We seek a crystal among 10 crystals of space group R3m with a Young's modulus of 130.2 GPa, within 5.0 GPa. The Young's modulus is computed for one candidate at a time. The calculations use MACE-MPA-0 in MACE 0.3.16.

From earlier calculations we have the following volumes per atom.

```
candidate      volume per atom (Å³)
Ge4Te3Se                       27.3
Lu4CoNiPt2Sb4                  21.7
Zn5Te2SeS2                     24.7
HfTiC                          14.7
SrZrNi2Sb2                     22.9
MgRh4O8                        12.3
GaIn3SbP3                      27.3
TiMoCN                          9.9
Hg5Se2S3                       28.7
Ge5Sn4Pb                       29.9
```

We limit the rule to crystals of space group R3m. For these, earlier results show that a larger volume per atom mostly means a lower Young's modulus. The next candidate is chosen accordingly.

The search begins with Hg5Se2S3. It gives 36.7 GPa. This is too low. So a crystal with a smaller volume per atom comes next. That is SrZrNi2Sb2, with a volume per atom of 22.9 Å³. It gives 90.1 GPa. Too low. The next candidate needs a smaller volume per atom. We take Lu4CoNiPt2Sb4, at 21.7 Å³. The result is 133.0 GPa. This crystal meets the target of 130.2 GPa. The search stops here.